I wanted to find out which of 8 films that contain scandium had an ionisation energy of 6.30 eV, within 0.10 eV. The candidates were calculated one at a time with PBE in SIESTA 5.4.2. The crystal structures used here had been relaxed beforehand with PBEsol. The following table gives the band gap of the candidates, which had been calculated earlier.

| candidate | crystal structure | film | band gap (eV) |
|---|---|---|---|
| ScAl2Ga3N6(10-10) | P31m | 9.7 Å | 2.37 |
| ScGa2InO6(10-10) | P-3m1 | 8.6 Å | 1.88 |
| ScZnAlO4(11-20) | R3m | 6.4 Å | 3.30 |
| Sc2Tl5Bi3Te10(11-20) | – | 11 Å, Sc at the surface | 0.48 |
| ScGaHgO4(11-20) | R3m | 5.0 Å | 2.47 |
| Sc4AlN5(110) | I4/mmm | 8.8 Å | 0.38 |
| Sc2AlN3(100) | Cmc2_1 | 10.6 Å | 1.11 |
| Sc2O3(100) | C2/m | 5.6 Å | 3.84 |

Since earlier results for films that contain scandium mostly paired a larger band gap with a higher ionisation energy, this was used to decide which candidate to try.

The first candidate was Sc4AlN5(110), with a calculated ionisation energy of 3.36 eV. This was too low, so a crystal with a larger band gap was chosen next: ScGaHgO4(11-20), whose band gap was 2.47 eV. It gave 6.29 eV. This crystal was therefore the one sought, found after two runs.